An effective electron mass of 0.208 mₑ, within 0.010 mₑ, is sought among 12 crystals that contain lead. Candidates are calculated one after another with r2SCAN in the unnamed plane-wave code.

For each candidate, the band gap was calculated earlier. These values appear below.

| candidate | structure | band gap (eV) |
|---|---|---|
| CsPbCl3 | cubic perovskite | 2.5 |
| MnPb3Te2Se2 | Pm | 0.8 |
| SiSn2PbO8 | Cmmm | 0.9 |
| Cs3RbPb4Br12 | Pm | 3.3 |
| ZnSnPbSe4 | I-4 | 0.9 |
| In2Pb3O6 | I4/mmm | 1.6 |
| Ca2TiPbO6 | P4/mmm | 0.8 |
| Hg2Pb2TeSe3 | Fmm2 | 0.4 |
| Si4GePbN8 | Pm | 1.9 |
| Cs2Pb2IBr2Cl3 | Pmm2 | 2.0 |
| SiPb2O4 | I4/mmm | 1.7 |
| LaTaPb2O6 | I4/m | 2.0 |

Earlier results for crystals that contain lead show that those with a larger band gap mostly have a larger effective electron mass. This trend guided the choice of candidates.

The first candidate is Cs2Pb2IBr2Cl3. Its effective electron mass is 0.264 mₑ. This lies above the target. A smaller band gap is needed. SiPb2O4 has 1.7 eV and gives 0.338 mₑ. The value for SiPb2O4 moved away from the target, against expectation. The band gap is therefore not the whole story. The search goes on. Since the value exceeds the target, the next candidate is SiSn2PbO8, whose band gap is smaller at 0.9 eV. Its result is 0.202 mₑ. This crystal is the one sought. The search needed three runs in total.